**Finding a crystal with a given degree of spin polarisation near the Fermi level among crystals of space group F-43m**

We seek, among 8 crystals of space group F-43m, a crystal with a degree of spin polarisation near the Fermi level of 37.7 %. A deviation of 3.0 % is accepted. Each candidate is calculated separately with r2SCAN, using VASP. Each structure had first been relaxed with a different method, PBEsol.

Each candidate is listed with its mean atomic mass, which is known beforehand.

| candidate | mean atomic mass (u) |
|---|---|
| SrTiCuH6 | 22.79 |
| KLaZrRuO6 | 46.63 |
| ErScGaAu | 119.73 |
| MnGaFeCo | 59.86 |
| TiCoNiRu | 66.64 |
| TiCuPbH6 | 36.07 |
| LaGdAu4 | 180.67 |
| TiCo4W | 77.91 |

For crystals of space group F-43m, earlier results indicate that the mean atomic mass and the degree of spin polarisation near the Fermi level tend to move in opposite directions. This informs which candidate to try.

The first candidate is TiCuPbH6. Its degree of spin polarisation near the Fermi level comes out as 81.4 %.

The value is too high. A higher mean atomic mass is called for, so TiCo4W comes next (77.91 u). The result is 12.4 %.

On a linear estimate, the target corresponds to a mean atomic mass of about 62.57 u. The nearest remaining candidate is MnGaFeCo, with a mean atomic mass of 59.86 u. It yields 37.7 %.

The search is complete after three runs. This is the crystal sought.